## Selecting from crystals of space group P-4m2 that contain selenium by volume per atom

The task: find one of 10 crystals of space group P-4m2 that contain selenium whose volume per atom is 21.594 Å³, within 0.500 Å³. We calculate candidates one by one with PET-OMAD-S in UPET 0.3.1.

We already know the mean atomic mass for each candidate:

| candidate | mean atomic mass (u) |
|---|---|
| ZrHfSe4 | 97.6 |
| CdPbSe2 | 119.4 |
| In3AgSb2Se2 | 106.7 |
| Zn6Te3SeS2 | 76.5 |
| InCuSe2 | 84.1 |
| GaCuSe2 | 72.8 |
| Hg4Te3Se | 158.0 |
| AlCuSe2 | 62.1 |
| Zn2SeS | 60.4 |
| Be2SeS | 32.3 |

Among crystals of space group P-4m2 that contain selenium, a higher mean atomic mass mostly goes with a larger volume per atom, as earlier results show. This guides our next pick. The first candidate is Hg4Te3Se. Its volume per atom comes out as 33.144 Å³. Above the target. Next comes InCuSe2, with a lower mean atomic mass of 84.1 u. It gives 24.100 Å³. We draw a straight line through the last two points. It predicts the target near a mean atomic mass of 63.6 u. The closest remaining candidate is AlCuSe2 (62.1 u). Its result is 21.272 Å³. This is within the tolerance of the target, and the search stops after three runs.